Calculations with PET-OMat-S, performed in UPET 0.3.1, are used to locate the biaxial strain in the (100) plane at which WMo (Cmmm) has a density of 14.35 g/cm³, within 0.04 g/cm³. Within this study, a crystal can be computed at -2, -1, 0, +1 and +2 % only.

The search begins at 0 %, where the result is 14.53 g/cm³. It is well established that stretching a crystal usually lowers its density. As the current result was too high, the setting +2 % was the sensible next choice, and it returned 14.17 g/cm³.

On a linear estimate from the last two runs, the target lies near +1.0 %. The nearest setting on offer is +1 %, with a result of 14.35 g/cm³. With this result inside the tolerance, the search is complete after three runs.

For reference, all of the runs discussed so far are collected in the following table, in the sequence in which they were made.

\begin{tabular}{lr}
\hline
strain (\%) & density (g/cm³) \\
\hline
0 & 14.53 \\
2 & 14.17 \\
1 & 14.35 \\
\hline
\end{tabular}